For InCuSe2 (R-3m), the biaxial strain in the (0001) plane is sought at which the volume per atom equals 19.925 Å³ to within 0.040 Å³. The calculations employ PBEsol and were run in the unnamed plane-wave code. Only the settings -1.5, 0, +1.5 and +3 % are open to calculation in the present work.

The initial run was made at 0 % and produced 19.625 Å³. The value obtained so far is too low. Since stretching a crystal usually gives it more volume, the next run was made at +1.5 %, which gives 19.920 Å³. The search is therefore complete, having required two runs in total.